Which of 10 crystals of space group I4/mmm has a mean nearest-neighbour distance of 2.0645 Å, within 0.0300 Å? The mean nearest-neighbour distance is calculated with optB86b-vdW in VASP 6.6.1, one candidate at a time. The mean atomic mass of each candidate is already known:

| candidate | mean atomic mass (u) |
|---|---|
| ZrTi2N3 | 38.16 |
| Hf2TiC3 | 73.48 |
| AlFe2W | 80.63 |
| Mn3Al | 47.95 |
| Sn4PbTe5 | 132.00 |
| Ti3C2N | 30.27 |
| Pt3Mo | 170.30 |
| Li2SiN2 | 14.00 |
| Zr3C2N | 51.95 |
| BaRh2As2 | 98.60 |

In earlier results for crystals of space group I4/mmm, the mean nearest-neighbour distance is mostly larger where the mean atomic mass is higher. Candidates are chosen accordingly. Mn3Al comes first and gives 2.5408 Å. The result is too high, so Li2SiN2 follows, with a lower mean atomic mass of 14.00 u. It yields 1.7905 Å. A straight line through the last two results puts the target at a mean atomic mass of about 26.40 u. Of those left, Ti3C2N comes nearest (30.27 u) and gives 2.1343 Å. Mean atomic mass of the wanted crystal, as inferred from the results and the search rule: between 14.00 u and 30.27 u. No untried candidate lies in this range, so the search stops here. The closest value, 2.1343 Å, belongs to Ti3C2N.